# Finding the share of Ga replaced by Al that gives GaInN2 (Cm) a target effective electron mass

At which share of Ga replaced by Al does the effective electron mass of GaInN2 (Cm) reach 0.070 mₑ, within 0.005 mₑ? Calculations with PBE in GPAW answer this. The structures used here had first been relaxed with PBEsol. Calculations are available only at the following settings: 0, 33.3, 66.7 and 100 %.

At 66.7 %, the result is 0.141 mₑ.
Since the result is too high and one run cannot tell the direction, a second run follows at 33.3 %. It gives 0.105 mₑ.
A straight line through the last two runs reaches the target at about 1 %. The nearest available setting is 0 %, which gives 0.073 mₑ.
Here the result meets the tolerance, and the search ends.